This search uses PBE in VASP to find out at which pressure the density of Co3Ni3Cu2 (R-3m) comes to 9.075 g/cm³, within 0.040 g/cm³. For this, the options are 0, 5, 10 and 20 GPa, with nothing outside that list.

Run one is at 0 GPa and comes out at 8.858 g/cm³. 10 GPa comes next, because the value is too low and pressure raises the density. This run gives 9.310 g/cm³. Using a straight line through the two latest runs, the estimate is about 4.8 GPa. The nearest setting available is 5 GPa. Result: 9.095 g/cm³. This result is within tolerance, and the search is done.